Problem: at which pressure does the lattice parameter b of ScTaNb2Mn2 (Imm2) reach 5.3316 Å, within 0.0080 Å? Calculations with revPBE in SIESTA 5.4.2 answer this. The setting must be one of 0, 5, 10 and 15 GPa, as no other runs are possible.

To begin, 10 GPa is tried, giving 5.3742 Å. Next step: 15 GPa, chosen because the value is too high and pressure usually shortens the lattice parameters. This run gives 5.3267 Å. That result is close enough to the target of 5.3316 Å, and the search stops after two runs.